**Searching crystals that contain aluminium for a target maximum zone-centre phonon frequency without LO shift**

The search covers 11 crystals that contain aluminium and looks for a maximum zone-centre phonon frequency without LO shift of 845.9 cm⁻¹ ± 20.0 cm⁻¹. Each candidate gets its own MACE-MPA-0 calculation in MACE 0.3.16. Each candidate already has a calculated bulk modulus. The values are these:

```
candidate      structure  bulk modulus (GPa)
MgAl2O4           spinel               186.0
Ti2Cr2AlN3        P6_3mc               191.1
AlGa2As2N           P3m1                82.7
Al7Ag               Pmmm                81.5
MnAlCoSi           F-43m               184.4
Al7Co4Cu3           P3m1               128.4
AlAs         zinc blende                85.6
Al5BSb6             P3m1                57.5
CrAl2B6             R-3m               278.0
Al2Ga2Sb3As        P-4m2                53.7
Hf8Al2C3N3         P-3m1               188.7
```

Earlier results on crystals that contain aluminium guide the selection. Where the bulk modulus is higher, the maximum zone-centre phonon frequency without LO shift is mostly higher as well.

The search begins with AlGa2As2N, whose maximum zone-centre phonon frequency without LO shift is 551.7 cm⁻¹. Since the value is too low, we choose Ti2Cr2AlN3, whose bulk modulus is higher at 191.1 GPa. Its result is 515.1 cm⁻¹. For Ti2Cr2AlN3, the value moves the wrong way. The bulk modulus alone does not settle the outcome. Since the value is too low, we choose CrAl2B6, whose bulk modulus is higher at 278.0 GPa. Its result is 856.5 cm⁻¹. This is the crystal sought. The search takes three runs in all.